## Finding a crystal of the desired band gap among crystals of space group P-4m2

We looked for a crystal with a band gap of 0.433 eV, within 0.080 eV, among 9 crystals of space group P-4m2. Each candidate was calculated in turn with MS2 in VASP. The atomic positions and cells had been relaxed with r2SCAN before the present calculations were made. For every candidate, the mean atomic mass had been known beforehand. The values are given below.

| candidate | mean atomic mass (u) |
|---|---|
| AlGaIn2Sb2As2 | 90.0 |
| In2AsP | 83.9 |
| AlGaIn2Sb4 | 101.7 |
| TaIr2Mo5 | 130.6 |
| NbIr2Mo5 | 119.6 |
| ScNbO4 | 33.6 |
| Zn4Te3Se | 90.4 |
| YNbO4 | 41.0 |
| LaNbO4 | 49.3 |

Among crystals of space group P-4m2, a higher mean atomic mass had mostly gone with a smaller band gap in earlier results. The choice of candidates followed this trend. Starting with AlGaIn2Sb2As2, the calculation gave 0.271 eV. This was too low, so a crystal with a lower mean atomic mass was taken next: LaNbO4, whose mean atomic mass was 49.3 u. It gave 1.659 eV. A straight line through the two most recent results met the target at a mean atomic mass of about 85.2 u. Since In2AsP came nearest with 83.9 u, it was taken next and gave 0.438 eV. With this, the crystal in question had been found, and the search concluded.